Question: at what biaxial strain in the (111) plane is the minimum direct gap of TiRuTe (half-Heusler) equal to 1.23 eV, within 0.03 eV? Method: r2SCAN calculations with VASP. Keep in mind that runs can be done at 0, +1.5, +3 and +4.5 % and nowhere in between.

The first run, at 0 %, gives 1.64 eV. The first result, taken at an end of the range, was too high. That leaves settings on one side only, so we go on with +1.5 %, which yields 1.41 eV. A linear estimate from the last two runs points to about +2.7 %, so we run at +3 %, the closest setting, and get 1.22 eV. The result is within the tolerance, so no more runs are needed. The search took three runs.